### Tuning the electron affinity of V2O5 (single layer) by strain along a shortest lattice vector under uniaxial stress

Using PBE in VASP 6.6.1, we search for the strain along a shortest lattice vector under uniaxial stress at which V2O5 (single layer) has an electron affinity of 6.78 eV, to within 0.01 eV. Calculations are available only at -1.2, 0, +1.2 and +2.4 %.

Starting at 0 %, we obtain 6.74 eV. With the value too low and only one point available, the direction is unclear. A second run at +1.2 % gives 6.77 eV. This result lies within the tolerance, which ends the search after two runs.